We look for the biaxial strain in the (001) plane at which CoRu5Sn6 (C2/m) has a density of 8.94 g/cm³, within 0.01 g/cm³. The runs use CHGNet 0.3.0 in the chgnet package. The set of settings for which results can be obtained is limited to -2.4, -1.2, 0, +1.2 and +2.4 %.

The first run, at 0 %, gives 9.05 g/cm³. The value so far is too high. Since stretching a crystal usually lowers its density, the next run uses +2.4 %. It gives 8.94 g/cm³. The result lies within the tolerance, and the search stops here, after two runs.